**Search for a target volume per atom among crystals of space group P4/nmm**

The aim is to find, among 8 crystals of space group P4/nmm, a crystal whose volume per atom equals 17.4 Å³ to within 0.5 Å³. Candidates are evaluated successively by PBEsol calculations with VASP 6.6.1.

The candidates and their known mean atomic mass are listed as follows.

| candidate | mean atomic mass (u) |
|---|---|
| WSiAs | 95.6 |
| CoRu | 80.0 |
| Na2AlH4ClO4 | 14.7 |
| CsMnSb | 103.2 |
| NaTlO | 81.1 |
| CaMnSi | 41.0 |
| Na2GaH4ClO4 | 18.3 |
| YAuSb2 | 132.3 |

For crystals of space group P4/nmm, prior data suggest that the mean atomic mass and the volume per atom rise together: a higher mean atomic mass mostly coincides with a larger volume per atom. This relation is used to guide the search.

We begin with Na2AlH4ClO4, for which the volume per atom comes out as 11.7 Å³.

The result being too low, the search proceeds to CaMnSi, whose mean atomic mass of 41.0 u is higher. It returns 19.1 Å³.

This result is too high, so a crystal with a lower mean atomic mass is chosen next: Na2GaH4ClO4, with a mean atomic mass of 18.3 u. It gives 12.1 Å³.

After three runs, no crystal satisfying the criterion was identified. The closest result is 19.1 Å³ for CaMnSi. According to the guiding rule and the data collected, the sought crystal should exhibit a mean atomic mass between 18.3 u and 41.0 u, and none of the candidates not yet examined lies there.